Ba2TaBiO6 (P4/mmm): vary pressure until the volume per atom is 15.4 Å³ (tolerance 0.1 Å³). Calculated with CHGNet 0.3.0 using the chgnet package. Runs are available only at 0, 4, 8 and 16 GPa.

Start at 4 GPa. Result: 15.9 Å³. 16 GPa was chosen next because pressure lowers the volume per atom and the value so far is too high. It gives 14.7 Å³. From a linear fit to the last two runs, target near 9.0 GPa. Closest setting 8 GPa gives 15.4 Å³. The result is close enough to 15.4 Å³. Search ends.